# Finding the strain along [100] under uniaxial stress that gives Pt2Sn2SeS7 (Cm) a chosen volume per atom

Calculations with SevenNet-l3i5+D3(BJ) in SevenNet seek the strain along [100] under uniaxial stress at which the volume per atom of Pt2Sn2SeS7 (Cm) equals 20.922 Å³, within 0.030 Å³. The possible settings are -1.5, 0, +1.5 and +3 %. Values between them were not calculated.

At 0 %, the first result is 20.515 Å³.

So far the value was too low. The search moved to +3 % because stretching a crystal usually gives it more volume. This run gave 20.925 Å³.

The result lies within the tolerance. No further runs were needed.

Interpolating between the runs, exactly 20.922 Å³ corresponds to about +2.98 %.